Among 11 crystals of space group Pmmm that contain platinum, a crystal is sought whose maximum atomic spin moment lies within 0.10 μB of 1.87 μB. The maximum atomic spin moment is obtained candidate by candidate from PBEsol calculations in SIESTA. Structural relaxation had been carried out in advance with PBE, and the resulting geometries were used as given. Earlier calculations provide the density of states near the Fermi level for every candidate, as set out in the following table.

```
candidate  DOS within 0.2 eV of the Fermi level (states/eV per atom)
FeNiPt2                                                         1.06
MnFeCoPt                                                        0.78
MnFeCo5Pt                                                       1.22
MnFeNiPt                                                        1.03
MnFeNi5Pt                                                       0.71
Co2PdPt                                                         1.28
CoNiPt2                                                         1.18
Ni5Pt                                                           1.68
MnFePdPt                                                        1.01
MnFePd5Pt                                                       0.76
NiPdPt2                                                         1.64
```

For crystals of space group Pmmm that contain platinum, a higher density of states near the Fermi level has mostly been accompanied by a smaller maximum atomic spin moment in earlier results. This relation is used to direct the search.

The search started from FeNiPt2, for which the calculated maximum atomic spin moment is 3.11 μB. As the value is too high, the search moved to a higher density of states near the Fermi level, taking Co2PdPt (1.28 states/eV per atom). The outcome was 1.90 μB. The result matches the target of 1.87 μB, so this is the crystal that was looked for.